Target: a change in volume per atom of -1.55 %, within 0.10 %, among 11 point defects in crystals that contain platinum. Each candidate is calculated with HSEsol in the unnamed code, one after the other.

Earlier calculations give the distance to the site's neighbours of each candidate, listed below.

```
candidate	crystal structure	defect	mean distance to neighbours (Å)
In2Pt	antifluorite	Co-doped, cell of 24 atoms	2.63
CoPtO2	R-3m	Li-doped, cell of 28 atoms	1.92
AlPt	P2_13	3.12% Mn	2.70
ScInPdPt	F-43m	Ge-doped, cell of 32 atoms	2.71
Nb3Pt	Pm-3n	Cu-doped, cell of 32 atoms	2.81
TiPt3	P6_3/mmc	Au-doped, cell of 32 atoms	2.77
Pt2Ge	P31m	Bi-doped, cell of 54 atoms	2.71
Pt2Si	I4/mmm	Mn-doped, cell of 24 atoms	2.61
PtSi	Pnma	12.5% Zr	2.74
AlPt3	Cu3Au type	Pb-doped, cell of 32 atoms	2.82
Al7AgPt5Ru2	Cm	Ge-doped, cell of 45 atoms	2.82
```

Among point defects in crystals that contain platinum, a larger distance to the site's neighbours mostly goes with a larger change in volume per atom, according to earlier results. This guides the choice of candidates.

First calculated is Au-doped TiPt3. Its change in volume per atom comes out as 0.47 %. To lower the result, the search moves to a smaller distance to the site's neighbours, choosing Co-doped In2Pt (2.63 Å). Its result is -1.50 %. This crystal meets the target of -1.55 %, found after two runs.